**Using the biaxial strain in the (0001) plane to bring the mean nearest-neighbour distance of Al2PN (P3m1) to a chosen value**

We used UPET 0.3.1 with PET-MAD-S 1.6 to work out which biaxial strain in the (0001) plane gave Al2PN (P3m1) a mean nearest-neighbour distance of 2.026 Å, allowing 0.001 Å either way. Only the settings -2, -1, 0, +1 and +2 % are admissible for the calculations.

The first run, at -2 %, gave 2.010 Å. Since stretching a crystal usually moves its atoms apart, and our value was too low, we went to 0 % next. It came out at 2.021 Å. The linear estimate from the last two runs put the target at about +0.9 %, so we went to +1 %, the nearest available setting. That gave 2.026 Å. That landed within the tolerance, which ended the search.

All of the runs from above are collected in the table below, first to last.

| strain (%) | mean nearest-neighbour distance (Å) |
|---|---|
| -2 | 2.010 |
| 0 | 2.021 |
| 1 | 2.026 |